Finding the share of S replaced by Se that gives ZrS2 (single layer) a chosen mean nearest-neighbour distance

The task is to find the share of S replaced by Se at which ZrS2 (single layer) has a mean nearest-neighbour distance of 2.5724 Å. A result within 0.0050 Å counts. We use PET-OMAD-S in UPET. We can only run the calculation at a fixed set of settings. These are 0, 25, 50, 75 and 100 %.

We start at 0 %. The result is 2.5483 Å.

The first run sat at the edge of the available settings. Its result was too low, so every remaining candidate lies on one side. We try 25 % and get 2.5636 Å.

A linear estimate gives about 39 %. We pick 50 %, the closest available setting. The run gives 2.5870 Å.

The search ends without a match. Settings 25 % and 50 % are neighbours, and the target of 2.5724 Å falls between their results. Neither result is close enough. The nearer one is 25 %, at 2.5636 Å. Drawing a straight line between them, we would expect the target at about 34 %.